The question here is which of 11 crystals of four elements has an effective hole mass of 1.4 mₑ, within 0.1 mₑ. We calculate the effective hole mass one candidate at a time, with r2SCAN+rVV10 in VASP 6.6.1.

Here is the band gap for each candidate, as found in earlier calculations.

| candidate | structure | band gap (eV) |
|---|---|---|
| CdGe2SnO7 | C2 | 2.58 |
| ScAlIn2N4 | Cm | 1.66 |
| YAl2InN4 | P2/m | 1.98 |
| GaB2PN2 | I-4m2 | 1.16 |
| GeSb2Te3Se | Pm | 0.33 |
| BaSc2B2O7 | R32 | 4.46 |
| InBSbP | R3m | 0.63 |
| TiSn2Se4S2 | P-3m1 | 0.32 |
| YScAg2S4 | Cmm2 | 1.24 |
| NaYSn2O6 | P4/mmm | 2.50 |
| Bi2BrClO2 | P4mm | 2.72 |

In earlier results for crystals of four elements, the effective hole mass was mostly larger where the band gap was larger. We use that to pick the next candidate. We start with YAl2InN4, which gives 0.6 mₑ. Too low, so we pick a candidate with a larger band gap. Bi2BrClO2 has 2.72 eV and gives 1.3 mₑ. Bi2BrClO2 comes out at 1.3 mₑ, close enough to 1.4 mₑ. That completes the search in two runs.